A screen of crystals that contain niobium for a chosen maximum zone-centre phonon frequency without LO shift

The task was to find a crystal with a maximum zone-centre phonon frequency without LO shift of 325 cm⁻¹, within 20 cm⁻¹, among 12 crystals that contain niobium. Calculations used PET-MAD-S 1.6 in UPET, one crystal after another. The table shows the bulk modulus of the candidates, as found in earlier calculations.

```
candidate            bulk modulus (GPa)
TaNb5N6 (C2/m)                    259.0
TaNbCN (P4/mmm)                   247.6
HfNb4C2N3 (R3m)                   268.1
TaNb3N4 (Cmmm)                    250.5
Ti3NbSi4 (Pmmm)                   136.5
NbWSi2Ge2 (C2/m)                  163.2
TiTaNb2 (Heusler)                 125.2
TaNb3Ru4 (Cmmm)                   205.0
NbZn2 (cubic Laves)               139.1
Hf3NbC2N2 (Cm)                    224.3
Ta2NbCN2 (Amm2)                   271.5
HfNbVN3 (I4mm)                    253.1
```

The choice followed earlier results for crystals that contain niobium. In these, the maximum zone-centre phonon frequency without LO shift was mostly higher where the bulk modulus was higher.

A first calculation on TiTaNb2 gave a maximum zone-centre phonon frequency without LO shift of 212 cm⁻¹.

Too low. The next candidate needed a higher bulk modulus. NbZn2 had 139.1 GPa and gave 321 cm⁻¹.

This was the one. It met the target of 325 cm⁻¹, and the search ended after two runs.